One at a time, 8 crystals that contain cobalt are calculated with PBE in the unnamed plane-wave code until one gives a formation energy of -0.47 eV/atom within 0.03 eV/atom. The table below lists the known mean atomic mass of every candidate.

```
candidate   structure  mean atomic mass (u)
Co4IrSi10        C2/m                 47.25
Fe7Co5Ni2        Cmmm                 57.35
Be3CoO4         I-42m                 18.75
Fe6Co6NiPt       P4mm                 67.32
Co3Ni2Pd2         R3m                 72.43
CoCu             P2/m                 61.24
Al5CoNi4         P4/m                 42.86
Co9Rh            Amm2                 63.33
```

For crystals that contain cobalt, earlier results show that a higher mean atomic mass mostly goes with a higher formation energy. This trend guides the choice of the next candidate. Starting with Fe6Co6NiPt yields -0.04 eV/atom. Next is Fe7Co5Ni2, whose mean atomic mass of 57.35 u is lower. Its result is -0.02 eV/atom. This departure for Fe7Co5Ni2 shows that mean atomic mass does not fully determine the outcome. We continue with the remaining candidates. A lower mean atomic mass is needed, and Co4IrSi10 (47.25 u) is calculated next, returning -0.46 eV/atom. The result matches the target of -0.47 eV/atom, so this crystal is the one sought.